Using PET-OMAD-S in UPET, I looked for the strain along [0001] under uniaxial stress that brings the transverse strain of NiBi (NiAs type) to −0.79 %, to within 0.08 %. I should say that runs are possible at -2, -1, +1 and +2 % and at nothing in between.

I started at +1 %, which gave −0.40 %. Up to now the value is too high. It is known that a crystal that is stretched in one direction usually shrinks across it. Following that, the search moves on to +2 %, where the result is −0.78 %. That meets the target within the tolerance, so there was no need to go further. In all, the search used two runs.